### Locating the biaxial strain in the (001) plane that yields a desired minimum direct gap for Pb5Te4S (I4/mmm)

For Pb5Te4S (I4/mmm), we vary the biaxial strain in the (001) plane until the minimum direct gap matches 0.355 eV to within 0.010 eV, calculated with PBEsol in VASP 6.6.1. The accessible settings are restricted to -1, 0, +1 and +2 %.

At 0 %, the initial calculation yields 0.290 eV. Too low, but a single point leaves the direction open, so a second run follows at -1 %. It yields 0.210 eV.

A linear estimate from the last two points places the target near +0.8 %. We run the closest setting, +1 %, and obtain 0.357 eV. This lies within the tolerance, and the search ends after three runs.